Calculations with r2SCAN+rVV10 in VASP determine the biaxial strain in the (001) plane at which SiSe2 (Ibam) has a density of 3.655 g/cm³, to within 0.010 g/cm³. Runs are available only at -1.5, -0.75, 0, +0.75 and +1.5 %.

Run 1 at 0 % yields 3.687 g/cm³. Current result: too high. Because stretching a crystal usually lowers its density, the search moves to +0.75 %. Result: 3.634 g/cm³. Result: no suitable setting. The target, 3.655 g/cm³, is bracketed by 0 % and +0.75 %, which are adjacent among the available settings. Neither is within tolerance. The nearest value, 3.634 g/cm³, comes from +0.75 %. Interpolating linearly gives about +0.45 %.